Tuning the density of states near the Fermi level of AgMo (P4/mmm) by biaxial strain in the (001) plane

At which biaxial strain in the (001) plane does the density of states near the Fermi level of AgMo (P4/mmm) reach 0.644 states/eV per atom, within 0.006 states/eV per atom? This was determined by AM05 calculations in SIESTA. The setting may take the values -1.2, 0, +1.2 and +2.4 % and no others.

The value obtained at 0 %, the starting point, is 0.680 states/eV per atom. As the value exceeds the target and the direction is not yet known, the next run is placed at +1.2 %. It gives 0.716 states/eV per atom.

The last two runs, joined by a straight line, point to approximately -1.2 %. At -1.2 %, the closest available setting, the value is 0.644 states/eV per atom. As this lies within the tolerance around the target value, 0.644 states/eV per atom, the search stops here after three runs.